Here we search for the share of Se replaced by S that gives MgZn2CdSe4 (Cm) a lattice parameter a of 14.660 Å, within 0.040 Å. Each run is a calculation with LDA in CP2K 2026.2. Only the settings 0, 25, 50, 75 and 100 % can be used for the runs, so we have to pick from this list.

The first run, at 0 %, gives 15.046 Å. Here is what we know so far: the first run used the end of the range, and its value is too high. The remaining settings all lie on one side of it. Trying 50 % next, we get 14.679 Å. Good, that lies within the tolerance of the target value. The search ends here.